A worked search through crystals that contain titanium for a given Young's modulus

The question is which of 13 crystals that contain titanium has a Young's modulus of 327.48 GPa, within 10.00 GPa. It is answered by calculating the Young's modulus of the candidates one by one, with PET-OMat-S in UPET.

Earlier calculations have provided the formation energy of all candidates. They are collected in the following table.

```
candidate	structure	formation energy (eV/atom)
Ti3MoN2	C222	-1.102
Zr2TiMoN4	P3m1	-1.149
TiMo3N4	P-6m2	-0.768
ZrHf2TiN4	P2/m	-1.785
Ti4Cr2CN	P-3m1	-0.516
TiAl2Ni	Heusler	-0.332
TiAl3Co3W	P-4m2	-0.205
TiAl4CoNi2	Pm	-0.310
TiSi3C4	P-4m2	-0.152
TiNbAl3Ni3	R3m	-0.429
ZrTiNbN3	P3m1	-1.493
HfTiNb2N4	P2/m	-1.380
Ti5MoC6	C2/m	-0.775
```

In earlier results for crystals that contain titanium, crystals with a higher formation energy mostly showed a lower Young's modulus. Candidates are therefore picked with this trend in mind.

The first candidate is TiSi3C4, for which a Young's modulus of 221.22 GPa is obtained.

A lower formation energy should bring the value up, so Ti4Cr2CN is chosen, with -0.516 eV/atom. Its result is 67.29 GPa.

The result for Ti4Cr2CN has moved away from the target, against the rule of thumb. So formation energy is not all that counts, and the search is continued. A lower formation energy should bring the value up, so ZrTiNbN3 is chosen, with -1.493 eV/atom. Its result is 323.54 GPa.

The crystal that was sought has thus been found.